The task is to find the biaxial strain in the (001) plane at which the maximum atomic spin moment of CoRu (Pm) reaches 1.47 μB, within 0.01 μB. Each run is a PBEsol calculation in VASP. Only the settings -0.75, 0, +0.75 and +1.5 % are supported for runs.

The initial run is made at 0 % and gives 1.39 μB. Too low, but a single run cannot show which way to move. The second run, at +0.75 %, yields 1.43 μB. The last two runs define a straight line that meets the target at about +1.50 %. The nearest possible setting, +1.5 %, yields 1.47 μB. The result matches the target 1.47 μB within the tolerance, so no further runs are needed.